## A crystal with a target band gap among crystals of four elements

I wanted to find, among 14 crystals of four elements, one with a band gap of 1.07 eV give or take 0.20 eV. Each candidate was calculated in turn with HSE06 in VASP. I took the crystal structures from an earlier relaxation with LDA and did not relax them again.

Here are the candidates with their known mean atomic mass:

| candidate | mean atomic mass (u) |
|---|---|
| MgZnCdTe3 (Imm2) | 97.48 |
| Sr2RuSnO6 (P4/mmm) | 49.10 |
| Os2P2NCl (Pc) | 81.98 |
| KTlTeCl6 (R-3m) | 64.86 |
| Ba2HfSi2O8 (P4bm) | 49.02 |
| LaAl2BiO6 (R32) | 49.78 |
| Ba2ZrTiO6 (Amm2) | 50.97 |
| Sc2AlGaO6 (R3) | 28.26 |
| Cs2Ge2Br3Cl3 (Cm) | 75.71 |
| Cd3HgTe3S (R3m) | 119.08 |
| SrSc2TiO6 (R3) | 32.14 |
| YScTa2O8 (C2) | 51.98 |
| BaSrPb2O6 (P4/mmm) | 73.53 |
| Al3Ga5Sb5N3 (P3m1) | 67.52 |

In earlier results for crystals of four elements, the ones with a higher mean atomic mass mostly had a smaller band gap, which is what I used here. I began with KTlTeCl6. Its band gap comes out at 3.06 eV. With the value too high, the next candidate is Os2P2NCl, with a higher mean atomic mass (81.98 u). It yields 0.93 eV. So this is the crystal I was looking for.